Among 9 crystals that contain gallium, we look for one whose density is 5.530 g/cm³, give or take 0.200 g/cm³, using revPBE+D3(BJ) in GPAW to calculate one candidate after another.

The following table lists the known mean atomic mass of each candidate.

| candidate | structure | mean atomic mass (u) |
|---|---|---|
| Al2GaSb3 | P3m1 | 81.49 |
| Ga2TeSe | P-6m2 | 86.50 |
| GaH3 | Fd-3m | 18.19 |
| Ga2SbN | P3m1 | 68.80 |
| GaBi | zinc blende | 139.35 |
| Ga2PN | P3m1 | 46.11 |
| AlGaH6 | Imma | 12.84 |
| GaIn3AsN3 | Amm2 | 66.39 |
| GaSb | zinc blende | 95.74 |

The search is guided by earlier results for crystals that contain gallium, in which a higher mean atomic mass usually came with a higher density. The first candidate is Al2GaSb3, with a density of 4.752 g/cm³. That is too low, so the next candidate should have a higher mean atomic mass: GaSb, at 95.74 u. It gives 5.608 g/cm³. This is the crystal the search was looking for, found after two runs.